### Tuning the in-plane stress of As2Se3 (C2/m) through the biaxial strain in the (100) plane

Which biaxial strain in the (100) plane brings the in-plane stress of As2Se3 (C2/m) to −1.33 GPa, within 0.20 GPa? PET-OMat-S+D3(BJ) calculations in UPET 0.3.1 give the answer. Runs are possible only at -2, -1, +1 and +2 %.

The search starts at −1 %, which gives −0.93 GPa. The current result is too high. This points to −2 %, because more stretching needs more tensile stress, and the run at −2 % gives −1.88 GPa. The target of −1.33 GPa falls between the results for −2 % and −1 %, and neither is close enough. The best available is −1 %, with −0.93 GPa. Interpolating linearly between the two gives about −1.4 %.